Finding a crystal with a given defect formation energy among point defects in crystals that contain rubidium

This search runs through 9 point defects in crystals that contain rubidium, one calculation at a time, until one has a defect formation energy of 1.379 eV, within 0.100 eV. All calculations use PET-MAD-S 1.6 in UPET 0.3.1. The table below gives the outward shift of the neighbours for each candidate, taken from earlier calculations.

| candidate | crystal structure | defect | mean outward shift of neighbours (Å) |
|---|---|---|---|
| RbBiTe2 | P6_3/mmc | Bi vacancy, cell of 31 atoms | -0.015 |
| RbW2O6 | Fm-3m | Rb vacancy, cell of 35 atoms | -0.020 |
| RbTlTe | Pnma | Tl-on-Rb antisite, cell of 24 atoms | -0.044 |
| Rb2WCl6 | Fm-3m | Rb vacancy, cell of 35 atoms | -0.021 |
| RbZn4As3 | P4/mmm | Zn vacancy, cell of 31 atoms | -0.080 |
| RbWN2F | P4/mmm | Rb vacancy, cell of 29 atoms | -0.003 |
| Rb2AgPdF6 | I4/mmm | Rb vacancy, cell of 29 atoms | 0.064 |
| Rb2Li2SeS | P2_1/m | Se vacancy, cell of 23 atoms | 0.200 |
| RbAgF3 | cubic perovskite | Rb vacancy, cell of 34 atoms | 0.117 |

In earlier results for point defects in crystals that contain rubidium, the outward shift of the neighbours and the defect formation energy have mostly risen together, so that a larger outward shift of the neighbours meant a higher defect formation energy. The search follows this trend. The calculation for the Se vacancy in Rb2Li2SeS, the first candidate, gives 5.453 eV. The last result lies above the target, which calls for a smaller outward shift of the neighbours. The candidate the Tl-on-Rb antisite in RbTlTe, at -0.044 Å, yields 1.527 eV. A straight line through the last two results puts the target at an outward shift of the neighbours of about -0.053 Å. Of the candidates left, the Zn vacancy in RbZn4As3 comes nearest (-0.080 Å), and it gives 1.382 eV. The value now falls within the accepted range around the target, so this is the crystal the search was after.